This search looks for the pressure that gives SiO2 (P3_121) a volume per atom of 11.98 Å³, within 0.10 Å³. All runs use PBE in Quantum ESPRESSO. The choice is limited to 0, 3, 6 and 9 GPa. Runs at other settings are not possible.

First setting 0 GPa. The value comes out as 13.35 Å³. Pressure lowers the volume per atom. The value so far is too high. So 6 GPa is tried next. It gives 11.70 Å³. 0 GPa and 6 GPa bracket the target. So 3 GPa is tried next. Result: 12.36 Å³. Result: no available setting fits. The target of 11.98 Å³ falls between 3 GPa and 6 GPa. Neither result is within the tolerance. Best result: 6 GPa, with 11.70 Å³. A straight line between the two would hit the target near 4.7 GPa.